Which of 10 crystals that contain copper has a density of 5.85 g/cm³, within 0.20 g/cm³? We calculate the density for one candidate at a time, with optB88-vdW in SIESTA.

The mean atomic mass needs no new calculation. The table shows it for each candidate.

| candidate | mean atomic mass (u) |
|---|---|
| FeCu3Se2S2 (Cmm2) | 58.6 |
| CuAg3O2 (R-3m) | 69.9 |
| Co2NiCu (P4/mmm) | 60.0 |
| AlCu2Ag (R3m) | 65.5 |
| GaCuSe2 (I-42d) | 72.8 |
| AlCu2Ag (R-3m) | 65.5 |
| Mg2CuGeO4 (Cm) | 31.1 |
| CoNiCu2 (Cm) | 61.2 |
| VCu3Se2S2 (Cmm2) | 58.0 |
| NiCu2Ag (I4/mmm) | 73.4 |

Earlier results for crystals that contain copper show that those with a higher mean atomic mass mostly have a higher density. We use this to guide the choice.

First we calculate NiCu2Ag. We get 9.32 g/cm³. This is too high. So we pick a crystal with a lower mean atomic mass: VCu3Se2S2, with 58.0 u. It gives 4.62 g/cm³. Fit a straight line to the last two results. The target sits at a mean atomic mass of about 62.0 u. CoNiCu2, with 61.2 u, is the best match left and yields 9.03 g/cm³. A straight line through the last two results puts the target at a mean atomic mass of about 58.9 u. FeCu3Se2S2 comes nearest among those left, with 58.6 u. It gives 4.89 g/cm³. The linear estimate gives a mean atomic mass of about 59.2 u. Of the crystals left, Co2NiCu lies nearest, at 60.0 u. We get 8.93 g/cm³. We stop the search after five runs. The results and the rule behind the search say that the wanted crystal should have a mean atomic mass between 58.6 u and 60.0 u. None of the untried candidates lies there. Among the crystals tried, FeCu3Se2S2 comes closest, at 4.89 g/cm³.